Identifying which of the crystals that contain vanadium meets a set density of states near the Fermi level

This search looked for a crystal among 11 crystals that contain vanadium whose density of states near the Fermi level was 1.37 states/eV per atom to within 0.03 states/eV per atom. Each candidate was calculated separately with PBE in VASP 6.6.1.

The following values of mean nearest-neighbour distance, one per candidate, came from earlier calculations.

```
candidate  structure  mean nearest-neighbour distance (Å)
TiVSi2          Cmmm                                 2.52
Sr2NbVO6      P4/mmm                                 2.15
Ca2VCoO6      P4/mmm                                 2.01
ZrHfVO6         P3m1                                 2.11
V6FePt          Pm-3                                 2.39
VMnN2           R-3m                                 2.06
TiVW            Imma                                 2.70
VNiSi          P-62m                                 2.36
VPdGe         P4/nmm                                 2.61
NbVCN           Pmm2                                 2.16
VCuS2          P-3m1                                 2.47
```

Candidates were picked using a trend seen in earlier results for crystals that contain vanadium, where those with a larger mean nearest-neighbour distance mostly showed a higher density of states near the Fermi level.

VNiSi was calculated first and gave 0.92 states/eV per atom. The value was too low. The search moved to a larger mean nearest-neighbour distance with VPdGe (2.61 Å), which gave 0.96 states/eV per atom. To bring the value up toward the target, TiVW was taken next for its larger mean nearest-neighbour distance of 2.70 Å. The result was 1.37 states/eV per atom. This crystal met the tolerance, and the search ended with it. In total, three runs were made.